# Searching crystals that contain boron for a chosen formation energy

We ask which of 9 crystals that contain boron has a formation energy of -0.37 eV/atom, within 0.04 eV/atom. The formation energy is calculated with LDA in the unnamed code, one candidate at a time. The known mean atomic mass of each candidate is shown below.

```
candidate         mean atomic mass (u)
B4PN3 (Pmm2)                     14.53
Ga4B2Sb3P3 (P1)                  63.23
BN (zinc blende)                 12.41
CrB4 (Immm)                      19.05
FeCoPdPtB4 (P1)                  57.44
Al2B4PN5 (P3m1)                  16.52
Ga2BSbP2 (P1)                    55.66
Al2InBAs4 (R3m)                  59.91
InBN2 (P-3m1)                    38.41
```

Earlier results give a useful pointer here: among crystals that contain boron, those with a higher mean atomic mass tend, in most cases, to have a higher formation energy as well.

A first calculation on Al2B4PN5 yields -1.00 eV/atom.

As the value is too low, the next candidate should have a higher mean atomic mass. For InBN2, with 38.41 u, the calculation gives 0.28 eV/atom.

This is too high, so a crystal with a lower mean atomic mass is chosen next: CrB4, with a mean atomic mass of 19.05 u. It gives -0.35 eV/atom.

The value for CrB4, -0.35 eV/atom, lies close enough to -0.37 eV/atom, which concludes the search after three runs.